Density of V3Co (Pm-3n) as a function of biaxial strain in the (001) plane

Using SevenNet-0 in SevenNet, runs at several settings of the biaxial strain in the (001) plane are made until the density of V3Co (Pm-3n) lies within 0.01 g/cm³ of 6.95 g/cm³. The available settings are limited to -0.8, 0, +0.8 and +1.6 %.

The search begins at 0 %, with a result of 7.02 g/cm³. Given that stretching a crystal usually lowers its density and that the present value is too high, the next run uses +1.6 %. Its result is 6.94 g/cm³. This meets the target of 6.95 g/cm³ within the tolerance, and no further runs are needed. An exact value of 6.95 g/cm³ corresponds, by interpolation between the runs, to about +1.400 %.